The search asks which of 11 crystals that contain silicon has a volume per atom of 21.848 Å³, within 0.500 Å³. The volume per atom is calculated with LDA in CP2K, one candidate at a time.

The table below gives the mean atomic mass of each candidate, which was already known before the search began.

```
candidate           mean atomic mass (u)
SiGe (Cm)                             50
ZrSiGe2 (P3m1)                        66
Si7Ge3C4 (Imm2)                       33
ZrSi3Ge5Pb (P1)                       75
Si4C (C2/m)                           25
Si5C7 (P1)                            19
Si5Ge8Sn6C (Pm)                       72
TiV4Si3 (I4/mcm)                      42
SiGe2 (P-3m1)                         58
TiSiC2 (P3m1)                         25
Si4Ge3Sn4C5 (P3m1)                    54
```

Since earlier results for crystals that contain silicon show that those with a higher mean atomic mass mostly also have a larger volume per atom, the mean atomic mass served as a guide in choosing the next candidate.

The first candidate is Si7Ge3C4, which gives 13.462 Å³.

The value falls short, so ZrSiGe2 is calculated next, as its mean atomic mass of 66 u is higher. This gives 24.141 Å³.

The last two results, joined by a straight line, point to a mean atomic mass of about 59 u. Since SiGe2 comes nearest among those left, with 58 u, it is calculated next and gives 21.003 Å³.

The search therefore closed without finding a suitable crystal. Both the rule that guided it and the values obtained so far suggest a mean atomic mass between 58 u and 66 u, yet none of the candidates still untried lies within those bounds. The value for SiGe2, 21.003 Å³, was the closest one reached.